# Finding the shear strain between [100] and [010] at which Fe3Ni4Pd4Pt (Pmm2) reaches a target mean nearest-neighbour distance

At what shear strain between [100] and [010] is the mean nearest-neighbour distance of Fe3Ni4Pd4Pt (Pmm2) equal to 2.541 Å, within 0.001 Å? We answer with EAM runs in LAMMPS. Runs are possible only at 0, +0.75, +1.5 and +2.25 %.

We begin at 0 % and obtain 2.546 Å.

An end setting was used first and its value is too high. Only one side is left to search, and +1.5 % comes next, with 2.541 Å. This matches 2.541 Å within the tolerance, which ends the search.